# Finding the strain along [100] under uniaxial stress that gives Li5TaO5 (C2/m) a chosen density

In this part I wanted to find out at which strain along [100] under uniaxial stress the density of Li5TaO5 (C2/m) reaches 4.531 g/cm³, within 0.005 g/cm³. To answer this I ran calculations with PBE in VASP. Only -1.6, -0.8, 0, +0.8 and +1.6 % could be used as settings in my runs.

At 0 %, where I began, the value came out as 4.486 g/cm³. The value so far was too low. Since stretching a crystal usually lowers its density, I moved to −1.6 %, which gave 4.534 g/cm³. Since this lies within the tolerance, I took it as the final result and stopped. From an interpolation between the runs, 4.531 g/cm³ itself would be reached at about −1.500 %.